Our task is to find, among 10 crystals that contain lead, a crystal whose volume per atom equals 33.800 Å³ within 0.800 Å³. Calculations with PBE in VASP are carried out for one candidate at a time. Each candidate's mean atomic mass is known already, and the table below lists it.

```
candidate    structure  mean atomic mass (u)
Zn2HgPbTe4          Cm                 131.1
Pb5Te4Se        I4/mmm                 162.5
GePbCO6             P2                  43.1
Rb6PbO5           I4mm                  66.7
ZrHfPb2S6         Pmm2                  87.6
MgPbC2N4          C2/m                  38.9
Pb2TeSe           P2/m                 155.2
BaZn3Pb2O6          C2                  70.3
Sc2TiPbO6       Pmn2_1                  44.1
Cs2Pb2I3Cl3      P-4m2                 116.7
```

Earlier results for crystals that contain lead show that those with a higher mean atomic mass mostly have a larger volume per atom as well. This guides the choice of the next candidate.

For Pb2TeSe, the first candidate, the volume per atom is found to be 32.695 Å³. This is too low, so a crystal with a higher mean atomic mass is taken next: Pb5Te4Se, with a mean atomic mass of 162.5 u. It gives 34.412 Å³. This meets the requirement, and the search is complete after two runs.